We seek the biaxial strain in the (11-20) plane at which ZnSiN2 (R3m) has a density of 4.636 g/cm³, to within 0.020 g/cm³, and we use PBEsol in Quantum ESPRESSO to find it. The calculations cover only the settings 0, +1.5, +3 and +4.5 %.

The search opens with a run at +4.5 %. It yields 4.530 g/cm³.
The value so far is too low. Since stretching a crystal usually lowers its density, the next run moves to +1.5 %, which gives 4.736 g/cm³.
From a linear estimate through the last two points, the target lies at about +3.0 %. At +3 %, the closest available setting, the calculation gives 4.634 g/cm³.
This meets the target 4.636 g/cm³ within the tolerance and ends the search after three runs.